The target is a mean nearest-neighbour distance of 1.642 Å for AlBN2 (P-3m1), within 0.001 Å, and the variable to adjust is the pressure. Each run was a calculation with PET-OMAD-S+D3(BJ) in UPET. It should be said that runs could only be carried out at 0, 1.5, 3, 4.5 and 6 GPa, and no intermediate settings were considered.

Starting at 0 GPa gives a value of 1.654 Å. It is known that pressure usually brings the atoms closer together. As the result up to this point was too high, this pointed towards 1.5 GPa, which gave 1.651 Å. A linear estimate based on the last two runs gives about 6.0 GPa. The nearest available setting is 6 GPa, and there the result is 1.643 Å. This is close enough to 1.642 Å to meet the tolerance, and so the search ended.

A summary of each run, in the sequence in which they were made, is given in the table below.

<table>
<tr><th>pressure (GPa)</th><th>mean nearest-neighbour distance (Å)</th></tr>
<tr><td>0</td><td>1.654</td></tr>
<tr><td>1.5</td><td>1.651</td></tr>
<tr><td>6</td><td>1.643</td></tr>
</table>